Which of 12 crystals of space group R3m has a minimum direct gap of 0.94 eV, within 0.04 eV? I calculated the minimum direct gap with r2SCAN in VASP, one candidate at a time. For the structures I relied on a prior relaxation with PBE+D3(BJ). The known mean atomic mass of the candidates is as follows.

```
candidate  mean atomic mass (u)
Ga4TeSe2S                 74.56
SnPbAs2                  118.94
BiSbTe3                  142.71
Zr2SeS3                   59.60
ZrSeS                     67.42
Al2SeS                    41.25
BiSbS3                    85.38
MoSe2                     84.63
CdPbTe2                  143.70
GaInS2                    62.17
InSbSe3                   94.70
HfSeS                     96.51
```

For crystals of space group R3m, earlier results indicate that a higher mean atomic mass mostly goes with a smaller value of minimum direct gap, and I chose the candidates with this in mind. The first candidate is BiSbS3, and its minimum direct gap comes out as 0.58 eV. Since the result is too low, the next candidate has a lower mean atomic mass. I chose ZrSeS (67.42 u), which gives 1.24 eV. The linear estimate from the last two results is a mean atomic mass of about 75.58 u. Among the remaining crystals, Ga4TeSe2S with 74.56 u is nearest, and its result is 0.95 eV. This crystal is the one I was looking for.